### Effect of share of Mg replaced by Ba on the longitudinal speed of sound of MgO (rock salt)

Target: a longitudinal speed of sound of 6.7 km/s for MgO (rock salt), within 0.2 km/s. Setting varied: share of Mg replaced by Ba. Method: PBEsol in Quantum ESPRESSO. Values are available at 0, 25, 75 and 100 %. Other settings have no entries.

At 100 %, the first run gives 4.6 km/s.

At the end setting of the first run, the value was too low. So the search can only move one way. 75 % comes next, with a result of 5.1 km/s.

Still short of the target. We continue in the same direction to 25 %, which gives 6.8 km/s.

The result is within the tolerance, so no further run is needed.